Sought: the biaxial strain in the (001) plane that gives ZrHf2SiO8 (I-4m2) a mean nearest-neighbour distance of 1.831 Å ± 0.001 Å. Method: r2SCAN. Program: VASP. Calculations are available only at -1.5, -0.75, 0, +0.75 and +1.5 %.

Run 1: +1.5 %, result 1.848 Å. The result is too high. The next setting, +0.75 %, was taken on the side indicated by the fact that stretching a crystal usually moves its atoms apart. It gave 1.844 Å. A straight line through the last two runs reaches the target at about −1.69 %. The nearest available setting is −1.5 %, which gives 1.831 Å. This meets the target within the tolerance. No further runs were made.